The question is which of 10 crystals of space group I4/mcm has a formation energy of -1.113 eV/atom, within 0.080 eV/atom. We calculate the formation energy one candidate at a time, with LDA in Quantum ESPRESSO 7.5.

Each candidate's mean atomic mass is known in advance. Here they are.

| candidate | mean atomic mass (u) |
|---|---|
| SrRuO3 | 47.3 |
| AlInTe2 | 99.3 |
| Ta2Si | 130.0 |
| Re2B | 127.7 |
| AlInSe2 | 74.9 |
| KHF2 | 19.5 |
| KAuCl4 | 63.0 |
| InTlSe2 | 119.3 |
| NaGaSe2 | 62.7 |
| Hf2Si | 128.4 |

In earlier results for crystals of space group I4/mcm, the mean atomic mass and the formation energy mostly rise together: a higher mean atomic mass tends to come with a higher formation energy. This informs which candidate we take. Our first choice is AlInSe2. The result is -0.211 eV/atom. We are above the target, so we move to a lower mean atomic mass and take KHF2 (19.5 u). The result is -2.516 eV/atom. From a linear estimate based on the last two results, the target lies at a mean atomic mass of about 53.2 u. The nearest remaining candidate, SrRuO3 with 47.3 u, gives -2.180 eV/atom. We are below the target, so we move to a higher mean atomic mass and take KAuCl4 (63.0 u). The result is -1.085 eV/atom. The search is complete after four runs, since this crystal meets the requirement.